Biaxial strain in its plane required for a target minimum direct gap in ZrHfSe4 (single layer)

Sought: the biaxial strain in its plane that gives ZrHfSe4 (single layer) a minimum direct gap of 0.587 eV ± 0.020 eV. Method: PBEsol. Program: FLEUR MaX-R8.1. Calculations are available only at 0, +1, +2 and +3 %.

Run 1: 0 %, result 0.347 eV.
The value from the first run, taken at the outermost setting, was too low. This left one side of the range open, and +1 % was tried next, with the result 0.474 eV.
By a linear estimate from the two latest runs, the target lies at about +1.9 %. The run is made at +2 %, the nearest possible setting, and gives 0.592 eV.
This meets the target within the tolerance. No further runs were made.